Screening crystals that contain niobium for a target bulk modulus

The question was which of these 10 crystals that contain niobium has a bulk modulus of 122 GPa, give or take 4 GPa. I ran the candidates one by one with PET-MAD-S 1.6 in UPET.

From earlier calculations, the candidates have the following formation energies.

```
candidate	structure	formation energy (eV/atom)
NbSi3Ge2C2	P3m1	0.301
Sc2Nb2Al3	P6/mmm	-0.408
TaNb3W4	Cmmm	-0.023
TaNbSi4	P2	-0.498
NbMoN2	Imm2	-0.901
ZrNbN2	P-3m1	-1.547
Nb4AsP3	Cc	-1.023
NbCu5	P6_322	0.148
Nb4P4Se3S	C2	-0.863
TiNb2Si2	P4/mbm	-0.804
```

I chose by formation energy. In earlier results for crystals that contain niobium, crystals with a higher formation energy mostly have a lower bulk modulus.

The first candidate was TaNb3W4. Its bulk modulus came out at 165 GPa. The value was too high, so the next candidate needed a higher formation energy. NbSi3Ge2C2 has 0.301 eV/atom. Its result was 119 GPa. This one fits, so I stopped here.